The goal is a bulk modulus of 176 GPa, within 6 GPa, among 13 crystals that contain niobium. We calculate candidates one by one with PET-MAD-S 1.6 in UPET.

Previous calculations supply the formation energy for all candidates. We list them here.

| candidate | structure | formation energy (eV/atom) |
|---|---|---|
| NbAgRu2 | Heusler | 0.092 |
| HfNbGe2 | P4/mmm | -0.395 |
| TaNbP4 | Cm | -0.756 |
| Ta2NbWC4 | R3m | -0.488 |
| Zr2Ti2NbN5 | C2/m | -1.791 |
| Ta2NbGe6 | C222 | -0.238 |
| Hf7Nb2 | P-6m2 | 0.065 |
| Nb3Al | Fm-3m | -0.137 |
| ZrTi2NbN4 | Cmmm | -1.735 |
| HfNb2MoC4 | C2/m | -0.624 |
| TiNbGe4 | F222 | -0.375 |
| TaNbMoP3 | Amm2 | -0.914 |
| TaNbN2 | Pc | -1.334 |

Among crystals that contain niobium, a higher formation energy mostly goes with a lower bulk modulus, according to earlier results. This guides which candidate we try.

The first candidate is TaNbP4, and its bulk modulus comes out as 139 GPa.

This is too low, so we move to a crystal with a lower formation energy: TaNbMoP3, with -0.914 eV/atom. It gives 176 GPa.

This is the crystal we look for, and no further candidates are needed.